# Searching crystals that contain selenium for a chosen effective hole mass

We want to find, among 15 crystals that contain selenium, a crystal whose effective hole mass is 0.24 mₑ, allowing 0.02 mₑ. The effective hole mass is calculated for one candidate after another with LDA in CP2K. The table below gives the minimum direct gap of the candidates, as found in earlier calculations.

```
candidate      structure  minimum direct gap (eV)
AlGa2In3Se3S3         Cm                    0.628
Zn4Te3Se              Pm                    0.814
Zn4TeSe3            P3m1                    0.451
CrMoSe4            P-6m2                    0.608
Mg5Se2S3             R3m                    2.405
Sc2Se3             P-3m1                    1.724
Rb2GaInSe4         I-42m                    1.860
Mg4Pb4SeS7            Cm                    1.501
Sc2Se3              R-3m                    1.664
SnSeS                 P1                    0.858
Cd5Te2Se2S          Imm2                    0.349
SiSeS               P3m1                    1.405
MoSeS                R3m                    1.734
ScBiTeSe2            R3m                    0.692
GaSe              P6_3mc                    0.763
```

For crystals that contain selenium, earlier results suggest that where the minimum direct gap is larger, the effective hole mass is mostly larger as well. That points us toward the next candidate.

We start with CrMoSe4, which gives 1.32 mₑ. Since the value is too high, we pick a candidate with a smaller minimum direct gap. That is Cd5Te2Se2S, at 0.349 eV, which yields 0.11 mₑ. The straight line through the two most recent results meets the target at a minimum direct gap near 0.377 eV. So Zn4TeSe3 is next, at 0.451 eV, and it gives 0.24 mₑ. This crystal satisfies the requirement, and we can stop after three runs.